This section seeks the pressure at which AlRh (CsCl type) attains a Fermi velocity of 5.29 ×10⁵ m/s, to within 0.01 ×10⁵ m/s, using PBEsol as implemented in Elk. Calculations are available only at 0, 1.5, 3 and 6 GPa, so the answer can be given only in terms of these settings.

A first calculation at 0 GPa gives a value of 5.04 ×10⁵ m/s. With the first run at one end of the range producing a value that was too low, only settings lying on one side were left to examine. Of these, 3 GPa came next, and the result was 5.17 ×10⁵ m/s. Drawing a straight line through the two most recent runs places the target at roughly 5.8 GPa, so the next run is made at the nearest available setting, 6 GPa, and gives 5.29 ×10⁵ m/s. No further calculation is required, as this result already lies within the tolerance.